### Which biaxial strain in the (11-20) plane gives Os4Si3Ge (R3) the mean nearest-neighbour distance we want?

Calculations with MACE-MPA-0, run in MACE, are used here to find the biaxial strain in the (11-20) plane that brings the mean nearest-neighbour distance of Os4Si3Ge (R3) to 2.3727 Å within 0.0020 Å. The calculations can only be run at a fixed set of settings: -3, -1.5, 0, +1.5 and +3 %.

At 0 %, the starting point, the result is 2.3941 Å. Too high, then. To learn which way the value moves, a second calculation at +3 % follows, and it yields 2.3721 Å. Close enough: the search is complete. Strictly, interpolation between the runs suggests 2.3727 Å is hit at about +2.92 %.